**Among crystals of space group C2/m: which crystal has the transverse speed of sound we need**

We have 13 crystals of space group C2/m to choose from. We want one with a transverse speed of sound of 5.43 km/s, give or take 0.10 km/s. Each candidate is calculated in turn with PBEsol in the unnamed code. Earlier calculations give the volume per atom of each candidate. Here they are.

```
candidate	volume per atom (Å³)
SrW2O6	13.857
Ca2LaTaO6	14.069
Si4Ge	20.523
TaAlO4	11.775
Li3Al2GaO6	8.316
Sc4AlGaN6	10.460
Al2Ga2SnO8	11.213
Zr6C5	13.946
Ba2TaBiO6	15.517
RbK5F6	19.250
Cd2Ag3BiO6	15.533
HfTa2NbC4	11.239
GeSn2Se4	25.330
```

Earlier results give us a rule of thumb for crystals of space group C2/m. When the volume per atom is larger, the transverse speed of sound is mostly lower. This guides which candidate we try.

We begin with TaAlO4 and get 3.58 km/s. Too low. The next candidate should have a smaller volume per atom. We choose Sc4AlGaN6, whose volume per atom is 10.460 Å³, and get 5.47 km/s. It meets the target within the tolerance. We have found our crystal.